Search over pressure for a target lattice parameter a in HfTi2MoSi4 (Pmm2)

For HfTi2MoSi4 (Pmm2), we searched for the pressure at which the lattice parameter a equals 3.575 Å to within 0.001 Å, using PBE as implemented in GPAW. Runs could be performed only at 0, 2, 4 and 6 GPa.

We started at 0 GPa, which gives 3.590 Å. Our value is too high. We know that pressure usually shortens the lattice parameters, so the next setting to try is 2 GPa, and it yields 3.585 Å. Fitting a straight line to the last two points gives an estimate of about 6.0 GPa. The next run is at the nearest available setting, 6 GPa, and gives 3.575 Å. That result lies within the tolerance, so the search stops after three runs.